The task is to find, among 12 crystals that contain sulfur, a crystal whose band gap is 1.53 eV to within 0.10 eV. Candidates are computed one by one with G0W0@PBE in VASP 6.6.1. The geometries used here come from an earlier relaxation with r2SCAN.

The table below gives the known mean atomic mass of each candidate.

```
candidate,structure,mean atomic mass (u)
BeS,P4_2/mnm,21
NaCSN,R3m,20
BaTiS3,P3m1,56
SrS,rock salt,60
CaAlInTe2S2,C2,72
GaTlS2,I4/mcm,85
Cu2S,Pn-3m,53
Li2S,antifluorite,15
Na2SrGeS4,I-42m,42
YS,rock salt,60
CdS,zinc blende,72
BeHgS2,R3m,68
```

The choice is guided by what earlier results show for crystals that contain sulfur, namely that a higher mean atomic mass mostly comes with a smaller band gap.

1. The search begins with Li2S, which gives 5.06 eV.
2. Too high. The next candidate, BaTiS3, has a higher mean atomic mass (56 u) and gives 1.50 eV.

The search is therefore over: this crystal meets the requirement.